Determination of the biaxial strain in the (001) plane that gives Zn4Cu4AsP3 (P-43m) a specified in-plane stress

For Zn4Cu4AsP3 (P-43m), the biaxial strain in the (001) plane is varied until the calculated in-plane stress equals 1.4 GPa within 0.3 GPa. All runs use PBE in the unnamed plane-wave code. Only the following settings can be evaluated: -3, -1.5, +1.5 and +3 %.

An initial run is made at +3 % and gives 2.5 GPa. The value so far is too high. Since more stretching needs more tensile stress, the next run uses +1.5 %, which gives 1.2 GPa. This satisfies the tolerance, and the search is concluded. If interpolated between the runs, exactly 1.4 GPa would correspond to approximately +1.73 %.